Here's the question. We have 10 crystals of space group P-4m2. Which one has a bulk modulus of 33.8 GPa, within 7.0 GPa? We calculate the bulk modulus with HSE06 in VASP, one candidate at a time. Here is what earlier calculations give for the mean nearest-neighbour distance of each candidate.

| candidate | mean nearest-neighbour distance (Å) |
|---|---|
| MgCdTe2 | 2.8074 |
| MgCdSe2 | 2.5980 |
| AlAgTe2 | 2.6846 |
| B2AsN | 1.7718 |
| B2PN | 1.7271 |
| B2AsP | 1.9942 |
| Nb2Co2SiGe | 2.4189 |
| B2SbAs | 2.1565 |
| Li2Mg2BiAs | 2.7534 |
| MgCdS2 | 2.4770 |

For crystals of space group P-4m2, a larger mean nearest-neighbour distance mostly goes with a lower bulk modulus. That is what earlier results show. So it guides our choice.

For MgCdSe2, the bulk modulus is 49.8 GPa. That's our starting point. That's above the target. We go for a larger mean nearest-neighbour distance: AlAgTe2, with 2.6846 Å. Result: 45.9 GPa. Too high. So next we want a larger mean nearest-neighbour distance. That's Li2Mg2BiAs, at 2.7534 Å. It gives 42.2 GPa. The value is too high, so we move to a larger mean nearest-neighbour distance. We take MgCdTe2 (2.8074 Å) and get 38.5 GPa. So this is the crystal we were looking for.